**Picking a crystal by its band gap from crystals that contain bromine**

The task: among 14 crystals that contain bromine, find one with a band gap of 4.309 eV, within 0.300 eV. Each candidate takes a GLLB-SC calculation in GPAW 26.7.0, run one after another. The crystal structures were relaxed beforehand with another method, r2SCAN. Each candidate's mean atomic mass is already available:

```
candidate,structure,mean atomic mass (u)
SrBrF,P4/nmm,62.2
PbBrCl,P4/nmm,107.5
K2SeBr6,Fm-3m,70.7
Pb2SbBr,P3m1,154.0
RbPbBr3,cubic perovskite,106.5
RbBrO3,R3m,42.7
CsCaBr3,cubic perovskite,82.5
Cs2AgSbBr6,Fm-3m,97.5
Sr2IBr2Cl,P3m1,82.9
TlBr,Cmcm,142.1
Cs2CdPbBr6,P4/mmm,106.5
AgBr,rock salt,93.9
CsPbI2Br,P4/mmm,134.8
PbBrCl,Cmmm,107.5
```

Among crystals that contain bromine, a higher mean atomic mass mostly goes with a smaller band gap, according to earlier results. This helps us choose.

First comes RbBrO3: 6.102 eV. To come down, we choose SrBrF, whose mean atomic mass is higher, at 62.2 u. Its result is 8.900 eV. SrBrF does not follow the rule of thumb, since its result is further from the target. So mean atomic mass is only a rough guide, and the search continues. To come down, we choose PbBrCl (P4/nmm), whose mean atomic mass is higher, at 107.5 u. Its result is 4.561 eV. That matches 4.309 eV closely enough, and we have found our crystal.